At which share of Al replaced by Cd does the gap between filled and empty levels of Al2SeS (sheet) reach 0.455 eV, within 0.030 eV? We answer this with calculations using RPBE in VASP 6.6.1. All structures had first been relaxed with PBEsol. The properties were then calculated with another method. The available settings are 0, 4.17, 7.14 and 12.5 %. Values between them cannot be run.

We start at 12.5 %. The result is 0.033 eV. The result of the first run, made at the edge of the range of settings, was below the target. This leaves settings on one side only. Of these, 7.14 % is run next, with the result 0.404 eV. The direction was right, but the step was too small. A run at 0 %, further in the same direction, gives 2.133 eV. The target lies between the results at 0 % and 7.14 %. So the next run is at 4.17 %, which lies between them. It gives 0.467 eV. This lies within the tolerance around the target, and the search is complete after four runs. If we interpolate between the runs, the setting for exactly 0.455 eV is about 4.74 %.

The runs described in this section appear in the table below, in the order in which they were carried out.

```
share replaced (%)	gap between filled and empty levels (eV)
12.5	0.033
7.14	0.404
0	2.133
4.17	0.467
```